Which of 12 crystals that contain gallium has a formation energy of -0.149 eV/atom, within 0.020 eV/atom? The formation energy is calculated with PET-OMAD-S in UPET 0.3.1, one candidate at a time. For each candidate, the mean atomic mass is already available:

| candidate | structure | mean atomic mass (u) |
|---|---|---|
| AlGaIn4Sb2P4 | Cm | 77.0 |
| Sc5GaN6 | P-6m2 | 31.5 |
| Ga3InSb4 | P-4m2 | 101.4 |
| Al3Ga3InP7 | Cm | 44.4 |
| Al2GaInSb4 | Pm | 90.7 |
| Ga2B2SbN3 | Amm2 | 40.6 |
| Ga3AlAs4 | Cc | 67.0 |
| Al3GaSb2AsP | Pm | 62.5 |
| GaAlP2 | P3m1 | 39.7 |
| Ga4SbAsP2 | Pm | 67.2 |
| AlGa2In3P6 | C222 | 58.1 |
| Al2GaInSb3As | Pm | 84.8 |

Among crystals that contain gallium, a higher mean atomic mass has mostly gone with a higher formation energy in earlier results, and the search uses this as a guide. The search starts with Al2GaInSb4, which gives -0.098 eV/atom. Too high, so the search moves to a lower mean atomic mass. The choice is Al2GaInSb3As, with 84.8 u, which gives -0.138 eV/atom. At -0.138 eV/atom, Al2GaInSb3As reaches the target of -0.149 eV/atom, after two runs.